For BP (wurtzite), we search for the biaxial strain in the (11-20) plane that gives a minimum direct gap of 2.52 eV within 0.02 eV. The calculations use PBE+rVV10L in VASP. Only the settings 0, +0.8, +1.6 and +2.4 % are open to calculation.

We start at 0 % and obtain 2.72 eV.

A first result above the target at the outermost setting leaves only one direction open. The search therefore turns to +1.6 % and finds 2.53 eV. This is close enough to the target of 2.52 eV, which ends the search after two runs.